# Selection from crystals that contain titanium by bulk modulus

Among 16 crystals that contain titanium, a crystal with a bulk modulus of 269.73 GPa, within 6.00 GPa, is sought. Each candidate is calculated in turn with PET-OMat-S using UPET. The table lists the formation energy of the candidates, as obtained in earlier calculations.

| candidate | formation energy (eV/atom) |
|---|---|
| Ti4ZnGeC2 (P-6m2) | -0.718 |
| TiNb4CN4 (R3m) | -1.019 |
| Ti2MoSiC2 (P-6m2) | -0.674 |
| TiWGe (P-62m) | -0.284 |
| CaTiCuH6 (F-43m) | -0.058 |
| TiZnIn2N4 (P-6m2) | -0.270 |
| TiCoNiMo (F-43m) | -0.055 |
| HfTi2MoSi4 (Pm) | -0.636 |
| Ti2NiPtSi4 (Pm) | -0.513 |
| Ti2MnRh (P4/mmm) | -0.631 |
| Hf2TiMoC4 (C2/m) | -0.732 |
| Ti2NiSi6 (I4/mmm) | -0.349 |
| HfTi2CrN4 (P2/m) | -1.422 |
| TiCrMoN3 (P3m1) | -0.800 |
| TiAl2Co4W (P4/mmm) | -0.333 |
| TiTa2CN2 (P-3m1) | -1.129 |

The choice of candidates follows a trend seen in earlier results for crystals that contain titanium, where a higher formation energy mostly goes with a lower bulk modulus. First, TiWGe is calculated. Its bulk modulus is 185.18 GPa. The result is too low. The next candidate, TiCrMoN3, has a lower formation energy (-0.800 eV/atom) and gives 253.37 GPa. Linear estimation from the last two results places the target near a formation energy of -0.924 eV/atom. The closest remaining candidate is TiNb4CN4, at -1.019 eV/atom, which gives 273.09 GPa. This lies inside the tolerance, which identifies this crystal as the one sought.